Progress on finding a wanted band gap among crystals that contain scandium

We calculate the band gap of 14 crystals that contain scandium one by one with PBEsol in VASP until one reaches 1.455 eV within 0.100 eV.

The candidates and their mean nearest-neighbour distances, known from earlier calculations, appear in the table.

| candidate | mean nearest-neighbour distance (Å) |
|---|---|
| BaSc2ZrO6 (Pmc2_1) | 2.128 |
| ScBiO3 (R32) | 2.163 |
| ScTaZnRe (F-43m) | 2.767 |
| Sc2AlGa4InAs8 (Pm) | 2.485 |
| YScAg2H8 (I-4) | 1.885 |
| ScTaFe2 (Heusler) | 2.622 |
| YSc2InN4 (R3m) | 2.287 |
| Sc2AlIn2N5 (Imm2) | 2.183 |
| LaScTi2O6 (Cm) | 2.011 |
| ScNbSn4 (F222) | 2.909 |
| YScAl2O6 (Fm-3m) | 1.974 |
| Y2Sc5GaN8 (C222) | 2.241 |
| Sc3Al4GaO12 (R3) | 1.907 |
| CaScBiTe2Se2 (P2/m) | 2.814 |

The search relies on earlier results for crystals that contain scandium, in which a larger mean nearest-neighbour distance mostly comes with a smaller band gap.

First we calculate ScTaZnRe and obtain 0.000 eV. To bring the value up, we take YSc2InN4, a crystal with a smaller mean nearest-neighbour distance of 2.287 Å. The result is 0.677 eV. We are below the target and move to a smaller mean nearest-neighbour distance: BaSc2ZrO6, at 2.128 Å, yields 3.232 eV. The linear estimate through the last two points is a mean nearest-neighbour distance of 2.239 Å. The nearest candidate still open is Y2Sc5GaN8, with 2.241 Å. The result is 0.232 eV. A linear estimate from the last two results suggests a mean nearest-neighbour distance of roughly 2.195 Å. The closest remaining candidate is Sc2AlIn2N5, with 2.183 Å, whose calculation yielded 1.440 eV. This crystal is the one the search looks for, so it ends here.